Net spin moment per atom target across crystals of space group P4/mmm

Target: net spin moment per atom of 1.605 μB, tolerance 0.060 μB, among 16 crystals of space group P4/mmm. Net spin moment per atom is computed per candidate, using PBEsol in Quantum ESPRESSO 7.5. Before this step, each structure was relaxed with PBE.

Earlier calculations supply density of states near the Fermi level for all candidates, listed below.

| candidate | DOS within 0.2 eV of the Fermi level (states/eV per atom) |
|---|---|
| La2TiFeO6 | 0.3 |
| Mn6Ga2CN | 0.8 |
| MnFePd6 | 0.7 |
| NiAgPt2 | 1.1 |
| Ca2NbFeO6 | 0.3 |
| Fe2CoNi | 1.3 |
| AlFeNi2 | 0.8 |
| YCoPb5 | 0.6 |
| Cu6PdRuN2 | 0.5 |
| Sr2VMnO6 | 0.2 |
| MnFeNi6 | 0.7 |
| BaCoCO2 | 0.7 |
| Mn3Zn2Al | 0.7 |
| Mn3Zn2Tl | 0.7 |
| LaTiAl2O6 | 0.2 |
| FeCo2Ni | 0.9 |

Earlier results on crystals of space group P4/mmm show a trend: where density of states near the Fermi level is higher, net spin moment per atom is mostly larger. Candidates are chosen with this in mind.

1. Run 1, MnFeNi6: 1.242 μB.
2. The result is below target, so FeCo2Ni, with a higher density of states near the Fermi level of 0.9 states/eV per atom, is next. It gives 1.646 μB.

That matches the target of 1.605 μB, so this crystal is the answer. Search closed after two runs.